A target Drude plasma energy among crystals that contain niobium

Which of 13 crystals that contain niobium has a Drude plasma energy of 5.4 eV, within 0.2 eV? We compute the Drude plasma energy one candidate at a time with PBEsol in VASP. The Fermi velocity of each candidate is known from earlier calculations and listed below.

```
candidate	mean Fermi velocity (×10⁵ m/s)
Nb3Cu (Cmmm)	4.339
NbMoSiC (P3m1)	2.752
NbFe3 (Fm-3m)	3.395
TiNbC2 (P-3m1)	4.768
ZrNbSi2 (R-3m)	3.840
Nb2Mo (P-3m1)	5.582
NbW3 (P4/mmm)	8.013
NbCrC (P3m1)	3.801
TaNb2 (I4/mmm)	4.948
TaNbMo2 (Cmmm)	6.318
NbPtMo2 (P4/mmm)	5.189
NbW (CsCl type)	8.380
HfNbC2 (P4/mmm)	7.097
```

Earlier results show that, for crystals that contain niobium, the Drude plasma energy is mostly higher when the Fermi velocity is higher. This guides which candidate comes next.

We start with ZrNbSi2, which gives 3.6 eV. Since the value is too low, we pick NbPtMo2 with its higher Fermi velocity (5.189 ×10⁵ m/s) and obtain 7.4 eV. The last two results, joined by a straight line, suggest a Fermi velocity of roughly 4.479 ×10⁵ m/s. The remaining candidate nearest to it, Nb3Cu at 4.339 ×10⁵ m/s, yields 6.0 eV. No untried candidate has a Fermi velocity between 3.840 ×10⁵ m/s and 4.339 ×10⁵ m/s, the range indicated by the results and the search rule. The search therefore ends after three runs without a match, with Nb3Cu closest at 6.0 eV.